At which biaxial strain in the (001) plane does the density of YScGaN3 (Cm) come to 5.84 g/cm³, within 0.01 g/cm³? Calculations with PET-OMAD-S, run in UPET, are used to answer this. Only the settings -3, -2, -1 and 0 % can be used for runs.

At -3 %, the first result is 6.01 g/cm³. So far the result is too high. It is known that stretching a crystal usually lowers its density. The next setting was therefore -2 %, which gave 5.92 g/cm³. A straight line through the two latest results meets the target at about -1.1 %. The setting -1 % is taken as nearest and gives 5.84 g/cm³. The target is reached within the tolerance, and the search is stopped.